At what strain along [001] under uniaxial stress does the transverse strain of SiC (zinc blende) reach −0.4 %, within 0.1 %? Calculations with LDA in Quantum ESPRESSO answer this. Only a limited set of settings is available. It consists of -2.4, -1.2, +1.2 and +2.4 %.

We start at −1.2 %. The result is 0.3 %. Our value is too high. Because a crystal that is stretched in one direction usually shrinks across it, the search moves toward +2.4 %. That run gives −0.6 %.

Next comes a linear estimate. The last two runs point to about +1.6 %. At +1.2 %, the closest setting, the result is −0.3 %. That is close enough to −0.4 %. The search stops after three runs.

Below, the same runs are shown as a table, from first to last.

```
strain (%)  transverse strain (%)
−1.2                          0.3
2.4                          −0.6
1.2                          −0.3
```